Search among crystals that contain niobium for a given volume per atom

A volume per atom of 10.73 Å³, within 0.20 Å³, is the target for a search among 12 crystals that contain niobium. The calculations use PBEsol in VASP, one candidate after another.

The mean atomic mass of each candidate is already known:

| candidate | structure | mean atomic mass (u) |
|---|---|---|
| Nb2AlCu | Pmmm | 69.09 |
| Nb4C3N2 | C2/m | 48.41 |
| Nb4VC2N3 | P-6m2 | 48.86 |
| Zr2TaNbC2N2 | Pm | 63.54 |
| LiNbO3 | Pnma | 29.57 |
| NbH | I4/mmm | 46.96 |
| Ta2NbN3 | P3m1 | 82.80 |
| Zr2Nb2RuN5 | R3m | 53.94 |
| NbW4 | Fmmm | 165.65 |
| TiNbC | P3m1 | 50.93 |
| Nb3Ga | Cu3Au type | 87.11 |
| Hf3Nb2O10 | I4/mmm | 58.75 |

For crystals that contain niobium, earlier results link a higher mean atomic mass to a larger volume per atom in most cases. The choice of the next candidate follows this trend.

Starting with NbH, the result is 9.83 Å³. The result is too low. A crystal with a higher mean atomic mass follows, Zr2TaNbC2N2 at 63.54 u, and gives 11.46 Å³. A linear estimate from the last two results points to a mean atomic mass of about 56.11 u. The closest remaining candidate is Zr2Nb2RuN5, at 53.94 u, which gives 10.77 Å³. The result lies within the tolerance, so this crystal is the one sought. The search took three runs.